At which biaxial strain in the (0001) plane does the in-plane stress of Si7Sn9 (P3m1) reach 0.523 GPa, within 0.100 GPa? We answer this with GFN1-xTB calculations in tblite. Calculations are available only at -1.5, -0.75, +0.75 and +1.5 %.

Starting at +1.5 % gives 1.142 GPa. With the value too high, the next step follows from physics: more stretching needs more tensile stress. Hence +0.75 %, giving 0.539 GPa. With this result within tolerance, the search for 0.523 GPa ends.